This memo tracks a search over 12 crystals of space group R3m. Target density of states near the Fermi level: 0.33 states/eV per atom, within 0.02 states/eV per atom. Runs use PBE+D3(BJ) in VASP, one crystal at a time. Structures were not relaxed in these runs. They had been relaxed earlier with PBE. The search starts from the known mean atomic mass of each crystal, listed here.

<table>
<tr><th>candidate</th><th>mean atomic mass (u)</th></tr>
<tr><td>LiSnTeSe</td><td>83.06</td></tr>
<tr><td>SnGeSiC</td><td>57.86</td></tr>
<tr><td>AuSnTeSe</td><td>130.56</td></tr>
<tr><td>Sn5Bi3</td><td>152.56</td></tr>
<tr><td>Al2Ga2As3N</td><td>54.02</td></tr>
<tr><td>AlGaPN</td><td>35.42</td></tr>
<tr><td>Ge2SnPb</td><td>117.79</td></tr>
<tr><td>In5Bi3</td><td>150.13</td></tr>
<tr><td>GaInCuO4</td><td>44.58</td></tr>
<tr><td>AuSbTe2</td><td>143.48</td></tr>
<tr><td>CdSnTe3</td><td>122.78</td></tr>
<tr><td>CuSnTeSe</td><td>97.21</td></tr>
</table>

Earlier results on crystals of space group R3m are used here. In that group, the density of states near the Fermi level is mostly higher where the mean atomic mass is higher. CuSnTeSe is calculated first and gives 0.39 states/eV per atom. Above target. Next candidate: LiSnTeSe, whose mean atomic mass is lower at 83.06 u. Result: 0.33 states/eV per atom. That matches the target of 0.33 states/eV per atom. This is the crystal sought.